Using SevenNet-l3i5 in SevenNet 0.13.0, we look for the pressure that brings the lattice parameter a of Al2Cu (I4/mmm) to 2.812 Å, within 0.003 Å. The set of possible runs is fixed: 0, 3, 6 and 9 GPa.

Starting at 9 GPa, the result is 2.775 Å.
The value so far is too low. Since pressure usually shortens the lattice parameters, the next run moves to 3 GPa, which gives 2.811 Å.
The result lies within the tolerance, which ends the search after two runs.